Finding the biaxial strain in the (0001) plane that gives AlGa3O6 (R3) a target minimum direct gap

The target here is a minimum direct gap of 4.9 eV for AlGa3O6 (R3), accepted within 0.1 eV. Runs at different values of the biaxial strain in the (0001) plane are calculated with HSE06@PBE in GPAW 26.7.0 until one meets it. The calculations start from structures that were relaxed earlier with r2SCAN. Calculations are possible at -0.8, 0, +0.8 and +1.6 %. Settings in between these values are not covered.

The starting point is 0 %, and the result there is 5.4 eV.

That is higher than needed. To find out which way to go, a second run is made at +1.6 %, with the result 4.9 eV. This result is within the tolerance, so the search ends here.